## Screening crystals of four elements by formation energy

The task is to find which of 13 crystals of four elements has a formation energy of −1.10 eV/atom, within 0.10 eV/atom. The formation energy is calculated with PBEsol in the unnamed code, one candidate at a time.

For each candidate, the mean nearest-neighbour distance is already known from previous calculations, and the table below gathers them.

```json
[
  {"candidate": "YSc2In2N5 (C2/m)", "mean nearest-neighbour distance (Å)": 2.2634},
  {"candidate": "GaBiSbAs (R3m)", "mean nearest-neighbour distance (Å)": 2.8697},
  {"candidate": "InAu2PdSb (P3m1)", "mean nearest-neighbour distance (Å)": 2.7489},
  {"candidate": "TiV2MoO8 (Cm)", "mean nearest-neighbour distance (Å)": 1.8450},
  {"candidate": "ZrHfTi2N4 (Pmm2)", "mean nearest-neighbour distance (Å)": 2.1669},
  {"candidate": "YV2AlO8 (I-4)", "mean nearest-neighbour distance (Å)": 1.7960},
  {"candidate": "Al2InSbAs2 (P3m1)", "mean nearest-neighbour distance (Å)": 2.5441},
  {"candidate": "Ta2W3Si5Ge5 (Cm)", "mean nearest-neighbour distance (Å)": 2.6414},
  {"candidate": "Mg2Zn2SeS3 (P3m1)", "mean nearest-neighbour distance (Å)": 2.3869},
  {"candidate": "Mg2ZnCdO4 (P3m1)", "mean nearest-neighbour distance (Å)": 1.9919},
  {"candidate": "BaIn2AuGe (I4mm)", "mean nearest-neighbour distance (Å)": 2.8225},
  {"candidate": "KLaZrO4 (P4/nmm)", "mean nearest-neighbour distance (Å)": 2.1621},
  {"candidate": "Ni3PtSi3Ge (Pm)", "mean nearest-neighbour distance (Å)": 2.3192}
]
```

Earlier results for crystals of four elements show that those with a larger mean nearest-neighbour distance mostly have a higher formation energy. This guides the choice of the next candidate.

The first candidate is Ni3PtSi3Ge, whose formation energy comes out as −0.56 eV/atom. This is too high, so the next candidate should have a smaller mean nearest-neighbour distance: KLaZrO4, with a mean nearest-neighbour distance of 2.1621 Å. It gives −3.10 eV/atom. By a linear estimate the target should lie at a mean nearest-neighbour distance of about 2.2858 Å. No remaining candidate is closer than YSc2In2N5, at 2.2634 Å, and its result is −1.09 eV/atom. The result meets the target of −1.10 eV/atom within the tolerance, and this crystal is the one sought.